For Si2Ge3Sn (I-4m2), the density should be 4.54 g/cm³, within 0.01 g/cm³. Which biaxial strain in the (001) plane gives this? PET-OMat-S calculations in UPET are used to find out. The choice of setting is limited to -1.5, -0.75, 0, +0.75 and +1.5 %.

The calculation at -0.75 % comes first. It gives 4.50 g/cm³. At this point the value is too low. The next setting follows from a known fact: stretching a crystal usually lowers its density. So we take -1.5 %. This gives 4.54 g/cm³. The result is close enough to 4.54 g/cm³. The search ends after two runs.